Target: effective hole mass = 0.240 mₑ ± 0.005 mₑ. Candidates: 9 crystals of space group Cm. Method: GLLB-SC in GPAW 26.7.0, one candidate per run. All calculations use structures previously relaxed with PBE. The table lists the band gap of each candidate as obtained in earlier calculations.

| candidate | band gap (eV) |
|---|---|
| Si4SnC5 | 2.063 |
| Mg2CdHgTe4 | 1.791 |
| Cd6Te3Se2S | 0.905 |
| MgCd2HgTe4 | 1.297 |
| MgZnCd2Te4 | 1.877 |
| Mg3Hg3Se5S | 1.062 |
| Si7GeSn2 | 0.617 |
| Ge5Te4S | 1.014 |
| Si3Ge2 | 0.885 |

Earlier results for crystals of space group Cm show that those with a larger band gap mostly have a larger effective hole mass. This guides the choice of the next candidate. The first candidate is Si3Ge2, with an effective hole mass of 0.175 mₑ. The result falls short of the target. The next candidate has a larger band gap: Mg3Hg3Se5S (1.062 eV), giving 0.260 mₑ. A straight line through the last two results puts the target at a band gap of about 1.020 eV. Of the crystals left, Ge5Te4S comes nearest, with 1.014 eV, and gives 0.249 mₑ. The result exceeds the target. The next candidate has a smaller band gap: Cd6Te3Se2S (0.905 eV), giving 0.239 mₑ. With this result the crystal matches the target of 0.240 mₑ within the tolerance, and the search stops.